The aim here is to find the strain along [1-100] under uniaxial stress that gives Ba5Bi3 (P6_3/mcm) a volume per atom of 43.544 Å³ within 0.030 Å³. All calculations were done with PBEsol in VASP 6.6.1. Only -1, 0, +1 and +2 % can be used as settings.

Starting at +1 %, I obtain 43.739 Å³. At this point the result was too high. It is known that stretching a crystal usually gives it more volume, so the next run used 0 % and gave 43.560 Å³. The value is within the tolerance, so the search was complete after two runs.